### Choice of the pressure for a prescribed mean nearest-neighbour distance of AuSn (NiAs type)

Objective: the pressure at which AuSn (NiAs type) has a mean nearest-neighbour distance of 2.797 Å, to within 0.002 Å. Method: revTPSS as implemented in VASP. Calculations are available only at the following settings: 0, 1, 2 and 4 GPa.

The search starts at 0 GPa, giving 2.813 Å. The result so far is too high. Given that pressure usually brings the atoms closer together, 2 GPa is chosen next and yields 2.796 Å. This agrees with the target within the tolerance. The search ends after two runs.